Suppose we need the density of Nb4N3 (I4/mmm) to be 8.195 g/cm³, within 0.020 g/cm³. We find the biaxial strain in the (001) plane that achieves this by calculating with PET-OMat-S in UPET 0.3.1 at one setting after another. The available settings are -3.6, -2.4, -1.2 and 0 %. Any answer therefore has to be one of these values.

A first run at 0 % returns 8.040 g/cm³.

The result so far is too low. Since stretching a crystal usually lowers its density, the next setting should lie on the side that corrects this, so we ran −2.4 %, which gave 8.328 g/cm³.

From a linear estimate based on the last two runs, about −1.3 % should reach the target. The closest setting available is −1.2 %, giving 8.183 g/cm³.

This result meets the target within the tolerance, so we stopped the search at this point.